## Search among films with (11-20) faces for a given ionisation energy

Target: an ionisation energy of 5.921 eV, within 0.100 eV, among 12 films with (11-20) faces. Each candidate is calculated in turn with PBE0@PBE in GPAW. The geometries used here come from an earlier relaxation with PBE.

Known band gap of the candidates, from previous calculations:

```json
[
  {"candidate": "SnPbSeS(11-20)", "crystal structure": "R3m", "film": "6.4 Å", "band gap (eV)": 1.5},
  {"candidate": "AlGaIn2N4(11-20)", "crystal structure": "P3m1", "film": "6.7 Å", "band gap (eV)": 2.6},
  {"candidate": "Cd2TeSe(11-20)", "crystal structure": "P3m1", "film": "6.8 Å", "band gap (eV)": 3.0},
  {"candidate": "Mg2PBr(11-20)", "crystal structure": "R3m", "film": "16.9 Å", "band gap (eV)": 2.3},
  {"candidate": "BaMg2P2(11-20)", "crystal structure": "P-3m1", "film": "8.8 Å", "band gap (eV)": 2.9},
  {"candidate": "SrCaTeS(11-20)", "crystal structure": "R3m", "film": "4.4 Å", "band gap (eV)": 3.9},
  {"candidate": "SiC3(11-20)", "crystal structure": "R3m", "film": "5.7 Å", "band gap (eV)": 1.9},
  {"candidate": "AlP(11-20)", "crystal structure": "wurtzite", "film": "3.9 Å", "band gap (eV)": 3.7},
  {"candidate": "GeTe(11-20)", "crystal structure": "R3m", "film": "12.7 Å", "band gap (eV)": 1.6},
  {"candidate": "MgZnO2(11-20)", "crystal structure": "P3m1", "film": "9.9 Å", "band gap (eV)": 4.5},
  {"candidate": "TaGaC2(11-20)", "crystal structure": "R3m", "film": "8.6 Å", "band gap (eV)": 2.0},
  {"candidate": "AlH3(11-20)", "crystal structure": "R-3c", "film": "9.0 Å", "band gap (eV)": 3.7}
]
```

The choice was guided by earlier results for films with (11-20) faces: where the band gap is larger, the ionisation energy is mostly higher as well.

A first calculation, for SnPbSeS(11-20), gives 4.986 eV.

The result is too low, so a crystal with a larger band gap is taken next: Mg2PBr(11-20), with 2.3 eV. It gives 5.917 eV.

Mg2PBr(11-20) meets the target of 5.921 eV with 5.917 eV, after two runs.